### Target lattice parameter a for LiF (rock salt): search over share of Li replaced by Na

The aim is to find the share of Li replaced by Na at which the lattice parameter a of LiF (rock salt) reaches 4.5653 Å, within 0.0300 Å. This is determined by calculations with PBE in the unnamed code. Calculations are available only at the following settings: 0, 25, 75 and 100 %.

Starting at 25 %, the calculation returns 4.2852 Å. The result falls short of the target. To establish the direction, a second run is made at 0 %. It gives 4.0680 Å. A straight line through the last two runs reaches the target at about 57 %. The nearest available setting is 75 %, which gives 4.5860 Å. This meets the target within the tolerance. In total, three runs were needed.